Which biaxial strain in the (010) plane gives KTaCu2Se4 (Ama2) a minimum direct gap of 1.962 eV? A result within 0.010 eV counts as a hit. Runs are made with r2SCAN in VASP 6.6.1. Only a fixed set of settings is available. These are -2, -1, 0, +1 and +2 %.

At 0 %, the first run gives 1.909 eV. The value is too low. To find the direction, we try -1 %. This gives 1.847 eV.

The last two runs give a linear estimate of about +0.9 %. The nearest available setting is +1 %. There we get 1.963 eV. This value is close enough to the target. No further runs are needed.

The following table summarizes each run from the steps above. Rows appear in the order of the calculations.

| strain (%) | minimum direct gap (eV) |
|---|---|
| 0 | 1.909 |
| -1 | 1.847 |
| 1 | 1.963 |